Picking one of the crystals that contain cobalt by its longitudinal speed of sound

Which of 12 crystals that contain cobalt has a longitudinal speed of sound of 4.9 km/s, within 0.1 km/s? The longitudinal speed of sound is calculated with SevenNet-l3i5 in SevenNet, one candidate at a time. The table below gives the known mean atomic mass of each candidate.

```
candidate	structure	mean atomic mass (u)
Hf3Co3Si2Ge	P-6	93.45
CoNiPt	P3m1	104.24
CoNiAu2Sn4	C2/m	123.30
Co2NiPt12	I4/m	167.83
HfCoNiSi2	I-4m2	70.46
Co2NiPt	Amm2	92.91
Mg11Co2	I-43m	29.63
TaNb2Co7Mo3	R3m	82.09
CoNiSn8	C222	106.73
CoNiIrSi6	Imm2	53.15
VCo2PtSi2	P2_1/m	70.01
CoCuSn8	C222	107.22
```

Among crystals that contain cobalt, a higher mean atomic mass has mostly gone with a lower longitudinal speed of sound in earlier results. The search uses this to pick candidates.

The search begins with VCo2PtSi2, whose longitudinal speed of sound is 5.5 km/s.

The result is too high. We move to a crystal with a higher mean atomic mass, Co2NiPt (92.91 u), which gives 4.9 km/s.

So this crystal meets the target 4.9 km/s, and no further candidates need to be checked.